### Finding a crystal with a given effective electron mass among crystals that contain chlorine

The search ran over 13 crystals that contain chlorine, looking for an effective electron mass of 0.752 mₑ within 0.020 mₑ. Candidates were calculated one after another with GFN1-xTB in tblite 0.8.0. Here is the band gap for each candidate, as known from earlier calculations.

```
candidate    structure  band gap (eV)
AgCl         rock salt          1.878
Cu2BrCl           P3m1          1.825
Cu5AuCl6            R3          0.978
Ag3BrCl2          Immm          1.728
Ag4BrCl3         P-43m          2.642
Cu6BrCl5          P31m          1.849
NaAg3Cl4         P-43m          3.152
CuAg3Br2Cl2       R-3m          1.216
Cu4Br3Cl         Pm-3m          1.283
Ag3Br2Cl         P-3m1          1.771
Ag3AuCl4         P-43m          1.893
CdAg6Cl8         Fm-3m          2.094
Ag4Br3Cl         Pm-3m          1.654
```

Among crystals that contain chlorine, earlier results showed a larger band gap mostly going with a larger effective electron mass, and that guided which candidate we picked.

The search began with Ag4BrCl3, at 0.864 mₑ. That was too high, so the next crystal had a smaller band gap. It was Ag3AuCl4, with 1.893 eV, and it gave 0.795 mₑ. Joining the last two results with a straight line, we put the target at a band gap of roughly 1.426 eV. We took Cu4Br3Cl, the closest one left at 1.283 eV, and got 0.249 mₑ. From the last two results, a straight line gave about 1.845 eV as the band gap to aim for. Among the remaining crystals Cu6BrCl5 was closest, at 1.849 eV, and it gave 0.389 mₑ. The value was too low. Next came AgCl, a crystal with a larger band gap (1.878 eV), and it gave 0.739 mₑ. That matched 0.752 mₑ, which made this the crystal we had been after.